We look among 12 crystals that contain sulfur for an effective hole mass of 0.35 mₑ, within 0.03 mₑ. The effective hole mass is computed for a single candidate at a time, using mBJ in VASP 6.6.1. The structures themselves were not relaxed here. That was done before, with PBEsol.

Earlier calculations supply one number per candidate: its minimum direct gap. The table gives these numbers.

```
candidate   structure  minimum direct gap (eV)
CdPbSeS          P3m1                      2.6
Zn2CdSe2S       I-4m2                      2.6
CuSbS2            R3m                      1.1
ZrSO            P2_13                      3.8
Ba2SnS3         P-3m1                      2.4
PbPS3          P2_1/c                      3.1
Zn3HgS4            Cm                      2.5
CdPb3Se3S         R3m                      1.1
MgHg4S5         I-4m2                      1.2
Ge6Te2Se3S         Pm                      0.4
MgZn3Hg2S6         Cm                      2.1
ZnPbS2           P3m1                      2.2
```

Earlier results for crystals that contain sulfur show a pattern. Those with a larger minimum direct gap mostly have a larger effective hole mass. This guides the choice of the next candidate.

The search begins with ZrSO. The calculation gives 0.74 mₑ. The result is above the target. We turn to a crystal with a smaller minimum direct gap: PbPS3, at 3.1 eV. Its result is 1.02 mₑ. PbPS3 breaks the rule of thumb. Its result is further from the target. Other things besides the minimum direct gap matter. The search continues. To bring the value down, we need a smaller minimum direct gap. CuSbS2 has 1.1 eV and gives 0.35 mₑ. That is close enough to 0.35 mₑ. The search among the crystals ends here.